## A search over the pressure for a target lattice parameter a in Al2Ga6Te3Se3S2 (Pm)

The question here is at which pressure the lattice parameter a of Al2Ga6Te3Se3S2 (Pm) reaches 6.512 Å, within 0.010 Å. Calculations with MACE-MPA-0+D3(BJ) in MACE 0.3.16 answer it. One thing to be aware of is that the setting cannot be varied freely. Runs are possible at 0, 1.5, 3, 4.5 and 6 GPa and at no other values.

At 6 GPa, the starting point, the result is 6.408 Å.

The current result is too low, and pressure usually shortens the lattice parameters. Putting those two together, the next setting to try was 4.5 GPa. It gave 6.461 Å.

The last two points, joined by a straight line, hit the target at about 3.1 GPa. The nearest setting to that is 3 GPa, which comes out at 6.516 Å.

That is within the tolerance, so the search stops here.